Among 9 crystals of space group Fm-3m that contain fluorine, which one reaches an electronic permittivity of 2.32, within 0.03? Candidates are calculated one by one with PBE in VASP 6.6.1. Here is the band gap for each candidate, taken from earlier calculations:

```
candidate	band gap (eV)
Cs2GaAgF6	2.661
Rb2NiF6	1.735
RbKMg2F6	6.918
K2SiF6	7.198
Ag2SiF6	2.373
Cs2NiF6	1.692
Cs2CaHgF6	3.326
Cs2SiF6	6.897
Rb2SiF6	6.985
```

Among crystals of space group Fm-3m that contain fluorine, a larger band gap mostly goes with a lower electronic permittivity, at least in earlier results. That is a useful guide here.

For K2SiF6, the first candidate, the calculation gives 1.86. That is too low, so a crystal with a smaller band gap comes next: Cs2GaAgF6, whose band gap is 2.661 eV. It gives 2.58. That is too high, so a crystal with a larger band gap comes next: Cs2SiF6, whose band gap is 6.897 eV. It gives 1.97. To bring the value up, Cs2CaHgF6 is next, as its band gap is smaller (3.326 eV). The result is 2.54. After four runs, I have to report no hit. The guiding rule, together with what the runs gave, puts the band gap of the wanted crystal between 3.326 eV and 6.897 eV, with 2.32 as the aim. No candidate left untried falls there. Nearest was Cs2CaHgF6, with 2.54.